Finding the pressure at which MnNi6Pt (P4/mmm) reaches a target net spin moment per atom

We look for the pressure that brings the net spin moment per atom of MnNi6Pt (P4/mmm) to 0.803 μB (tolerance 0.009 μB), using LDA in Quantum ESPRESSO 7.5. A prior relaxation with PBE supplies the structures used here. Runs are possible only at 0, 5, 10 and 20 GPa.

The first try uses 10 GPa and yields 0.756 μB. The result falls short of the target. With one run the direction is unknown, so the next run uses 5 GPa, which gives 0.801 μB. With this result inside the tolerance, the search ends. It takes two runs in all.